The objective was a mean nearest-neighbour distance of 1.7370 Å (tolerance 0.0007 Å) for Si3N4 (I-43d), adjusted through the share of Si replaced by Ge. Runs were done in CP2K 2026.2 with LDA. The calculations could be set up at 0, 16.7, 50, 83.3 and 100 % and at no other settings.

The starting point was 100 %. The result was 1.8246 Å.
Since the first run was already at the limit of the range and gave too high a value, the remaining settings all lay in one direction. 50 % was selected next. Result: 1.7491 Å.
The change was in the right direction but too small. A run further on, at 16.7 %, gave 1.7371 Å.
This was within the tolerance, and the search ended after three runs.